At which biaxial strain in the (001) plane does the volume per atom of LaTaPb2O6 (C2/m) reach 15.02 Å³, within 0.02 Å³? This is determined by calculations with PBEsol in VASP. No settings other than -2.4, -1.2, 0, +1.2 and +2.4 % were considered in the calculations.

A first run is made at 0 %. It gives 15.26 Å³. The next run used -2.4 %, which gave 15.02 Å³. This setting was chosen on the side indicated by physics, since stretching a crystal usually gives it more volume and the preceding value was too high. The target 15.02 Å³ is thereby reached within the tolerance, and no further runs were made.